## Pressure needed for a target volume per atom in BaGeO3 (cubic perovskite)

Goal: find the pressure at which BaGeO3 (cubic perovskite) has a volume per atom of 12.415 Å³, within 0.030 Å³. We use MACE-MPA-0 calculations in MACE 0.3.16. Values are available at 0, 2, 4 and 8 GPa. Other settings have no entries.

At 0 GPa, the first run gives 12.590 Å³. So far the result is too high. We know that pressure lowers the volume per atom. This points to 4 GPa, which gives 12.277 Å³. A linear estimate from the last two runs gives about 2.2 GPa. We run at the nearest setting, 2 GPa, and get 12.427 Å³. This is close enough to 12.415 Å³. The search is complete.